Selection of crystals that contain gadolinium by longitudinal speed of sound

The search looked for a longitudinal speed of sound of 6.674 km/s, within 0.100 km/s, among 15 crystals that contain gadolinium. Each candidate was calculated in turn in MACE at the MACE-MPA-0 level. Values of volume per atom from earlier calculations were available for all candidates and are given below.

```
candidate         structure  volume per atom (Å³)
GdYSi4                I-4m2                19.126
Gd2YO2               I4/mmm                25.667
GdS               rock salt                22.188
GdLuO3                 P3m1                13.546
GdTiO3     cubic perovskite                12.017
GdCoNi4                Cmmm                13.818
GdAlO3                 C2/m                13.271
GdAgS2                  R3m                26.618
GdGaGe                P-6m2                21.201
LaGdV2O8              I-4m2                14.951
GdY2N3                P-3m1                15.086
LiGdAl3                I4mm                19.363
GdAlHg             P6_3/mmc                23.080
NaGdGa6              P4/mmm                19.618
LaGdTeO2               P3m1                21.280
```

Among crystals that contain gadolinium, a larger volume per atom had mostly gone with a lower longitudinal speed of sound in earlier results. The choice was guided by this.

The search began with GdCoNi4, which gave 5.154 km/s.

Since the value fell short of the target, the next candidate was GdTiO3, with a smaller volume per atom of 12.017 Å³. Its result was 6.609 km/s.

The crystal therefore met the requirement, and the search stopped here.